# Which of the crystals that contain oxygen has the wanted minimum direct gap

Which of 9 crystals that contain oxygen has a minimum direct gap of 3.3 eV, within 0.2 eV? The minimum direct gap is calculated for one candidate at a time with PBE+D3(BJ) in Quantum ESPRESSO. The crystal structures had been relaxed with r2SCAN before these calculations. The mean atomic mass is available for all candidates before the search. The list follows.

| candidate | structure | mean atomic mass (u) |
|---|---|---|
| NaAlSi2O6 | C2/c | 20.2 |
| ZnCO3 | R-3c | 25.1 |
| NaHSO4 | P2_1/c | 17.2 |
| BaLaAgTeO6 | F-43m | 60.8 |
| Ag2CO3 | P6_3/mmc | 46.0 |
| MgZnO2 | R3m | 30.4 |
| Ca2PbO4 | Pbam | 50.2 |
| Na2CO3 | P6_3/mmc | 17.7 |
| Mg3Zn5O8 | Pm | 33.0 |

Within crystals that contain oxygen, the minimum direct gap is mostly smaller where the mean atomic mass is higher. Earlier results show this trend. It guides which candidate comes next. The first candidate is Ag2CO3. Its minimum direct gap comes out at 0.9 eV. The result is below the target. The next candidate should have a lower mean atomic mass. MgZnO2, at 30.4 u, gives 1.7 eV. Too low. Na2CO3 is chosen next for its lower mean atomic mass of 17.7 u. The result is 3.4 eV. The search ends with this crystal, after three runs. Its result is within the tolerance.